This entry identifies which of 9 films with (10-10) faces has an electron affinity of 3.631 eV, within 0.060 eV. It calculates the electron affinity for one candidate at a time with PBE in GPAW with local orbitals.

Each candidate already has a calculated band gap from earlier work, listed here:

| candidate | crystal structure | film | band gap (eV) |
|---|---|---|---|
| CdTe(10-10) | wurtzite | 12.1 Å | 1.250 |
| CdS(10-10) | wurtzite | 14.6 Å | 1.379 |
| MgZnO2(10-10) | R-3m | 3.5 Å | 1.417 |
| AlAs(10-10) | wurtzite | 7.0 Å | 1.656 |
| GaSb(10-10) | wurtzite | 11.4 Å | 0.480 |
| SiC(10-10) | P6_3mc | 8.0 Å, H-capped | 2.830 |
| AlN(10-10) | P6_3/mmc | 5.7 Å | 1.830 |
| InP(10-10) | wurtzite | 14.5 Å | 0.903 |
| HgS(10-10) | wurtzite | 14.7 Å | 0.342 |

Earlier results for films with (10-10) faces show that those with a larger band gap mostly have a smaller electron affinity. This guides the choice of candidates.

The first result, for MgZnO2(10-10), is 4.174 eV. The result exceeds the target. The search moves to a larger band gap and takes AlN(10-10) (1.830 eV), which gives 3.234 eV. A straight line through the last two results puts the target at a band gap of about 1.656 eV. Among the remaining candidates, AlAs(10-10) comes nearest (1.656 eV) and gives 3.631 eV. This crystal is the one the search looks for, so the search stops here.